# Picking a crystal by transverse speed of sound among crystals of space group R3m

Task: among 8 crystals of space group R3m, find one with a transverse speed of sound of 2.2 km/s, within 0.1 km/s. Each candidate is calculated separately with PET-MAD-S 1.6 in UPET. Known from earlier calculations, the volume per atom of each candidate is given in the following table.

```
candidate	volume per atom (Å³)
ZrTi2MoN4	10.3
CoCuSeO	13.9
Al3GaInAs5	24.0
Ga3In2SbAs4	26.3
In5Sb3As2	32.3
MgZnTe2	31.0
SiGeSn2	28.2
NaYTeSe	28.4
```

The choice is guided by earlier results for crystals of space group R3m, where a lower transverse speed of sound is mostly found together with a larger volume per atom.

The first candidate is ZrTi2MoN4, with a transverse speed of sound of 4.1 km/s. Since the result is too high, we pick a crystal with a larger volume per atom, namely MgZnTe2 (31.0 Å³), and get 1.9 km/s. Taking a straight line through the last two points, the target falls at a volume per atom of about 28.2 Å³. Nearest among the rest is SiGeSn2 at 28.2 Å³, giving 2.2 km/s. The search among the candidates therefore ends with this crystal, whose result lies within the tolerance.